We sought, among 13 crystals of space group P3m1, one with a maximum zone-centre phonon frequency without LO shift of 181.3 cm⁻¹, within 40.0 cm⁻¹. The maximum zone-centre phonon frequency without LO shift was calculated for one candidate at a time, using r2SCAN in VASP. Below, the candidates are listed together with their volume per atom, taken from earlier calculations.

```
candidate   volume per atom (Å³)
Al2GaInP4                 21.665
In2AsP                    27.064
CdHgTeSe                  32.264
GaSnPbH                   21.450
SiC2                       8.891
AlInAsP                   24.249
CaMg2AsP                  22.395
AlGa3P4                   20.316
Mg2SeS                    24.326
Cd3SnTeSe3                32.202
Ga2SbN                    18.920
AlIn3As3P                 26.329
NbGe2B                    17.170
```

For crystals of space group P3m1, earlier results indicate that the maximum zone-centre phonon frequency without LO shift is mostly lower where the volume per atom is larger. This served as a guide in the search. Starting with Ga2SbN, we obtain a maximum zone-centre phonon frequency without LO shift of 542.3 cm⁻¹. With the value above the target, we turned to AlIn3As3P, whose volume per atom is larger at 26.329 Å³, giving 419.8 cm⁻¹. Next, Cd3SnTeSe3 was chosen for its larger volume per atom of 32.202 Å³, since the previous value was too high. It yields 177.5 cm⁻¹. This value for Cd3SnTeSe3, 177.5 cm⁻¹, meets the target, completing the search.